The density of MgZnSeS (P3m1) is to be brought to 3.795 g/cm³, within 0.020 g/cm³, by choosing the pressure. Calculations use r2SCAN in GPAW. Only the settings 0, 1.5, 3 and 6 GPa are available for calculation.

The first run, at 0 GPa, gives 3.671 g/cm³. The search has so far given a value that is too low. We used the fact that pressure raises the density to choose the next setting. That setting is 3 GPa. The result is 3.838 g/cm³. The target lies between the results at 0 GPa and 3 GPa. The next run is at 1.5 GPa, between the two, and gives 3.758 g/cm³. Between 1.5 GPa and 3 GPa there is no further setting to try. The results for these two settings enclose the target of 3.795 g/cm³. Neither is close enough to it. The best available choice is 1.5 GPa, which gives 3.758 g/cm³. A linear estimate puts the target at about 2.2 GPa.

The runs described above are summarized below in the order in which they were performed.

```
pressure (GPa)  density (g/cm³)
0                         3.671
3                         3.838
1.5                       3.758
```